### Setting the minimum direct gap of MgZnCdO3 (Imm2) through the strain along [100] under uniaxial stress

Calculations with PBE, carried out in ABINIT, are used to find the strain along [100] under uniaxial stress at which MgZnCdO3 (Imm2) has a minimum direct gap of 0.772 eV, to within 0.006 eV. At settings other than -3, -1.5, 0, +1.5 and +3 %, no runs could be done.

A first run is made at 0 %. It gives 0.805 eV.

Being too high, the result calls for a change of setting whose direction is not yet known. The run at -3 % gives 0.736 eV.

A straight line fitted through the two latest points meets the target near -1.4 %. The closest setting available, -1.5 %, yields 0.771 eV.

With this value the tolerance is met, and the search is complete.